**Tuning the volume per atom of Sn4SeS7 (R3m) by biaxial strain in the (10-10) plane**

The aim was to find the biaxial strain in the (10-10) plane at which Sn4SeS7 (R3m) attained a volume per atom of 22.765 Å³ within 0.050 Å³. Calculations were performed with LDA in VASP. Only the settings -2.4, -1.6, -0.8 and 0 % were available for the calculations.

A first calculation was performed at 0 % and yielded 22.858 Å³. The value obtained so far was too high. Since stretching a crystal usually gives it more volume, the search moved to −1.6 %, which gave 22.354 Å³. Because the target lay between the results at −1.6 % and 0 %, the search continued at −0.8 %, which gave 22.605 Å³. The results for −0.8 % and 0 %, adjacent among the available settings, enclosed the target of 22.765 Å³, but both missed the tolerance. With 22.858 Å³, 0 % was the closer of the two. A linear estimate between them located the target near −0.29 %.